### A search for a given longitudinal speed of sound among crystals of space group P3m1

Using UPET 0.3.1 with PET-OMat-S, candidates from 13 crystals of space group P3m1 are calculated one by one until the longitudinal speed of sound matches 3.4 km/s within 0.1 km/s. Known in advance is the mean atomic mass of each candidate, as listed here:

```
candidate    mean atomic mass (u)
Zn2Be2SeS3                  40.49
CoNi2Cu                     59.97
Mg2Cu4Te3S3                 65.15
Al2GaSbAs2                  65.88
CrFeCN                      33.46
InNi3AgBi                  101.29
TiWN                        81.90
ZrHf3Mn8                    88.85
MgCd5Te3Se3                100.51
Hg3TeS2                    132.25
Ag2AuSb                    133.62
InPdSn                     113.32
Co6Pt2SiGe3                 82.48
```

Among crystals of space group P3m1, earlier results show that a higher mean atomic mass mostly goes with a lower longitudinal speed of sound. We use this to choose the next candidate.

1. The search begins with Ag2AuSb, whose longitudinal speed of sound is 2.8 km/s.
2. The result is too low, so the search moves to a lower mean atomic mass. For InPdSn, with 113.32 u, the value is 3.3 km/s.

Since the result lies within the tolerance, the search is over and this crystal is the one sought.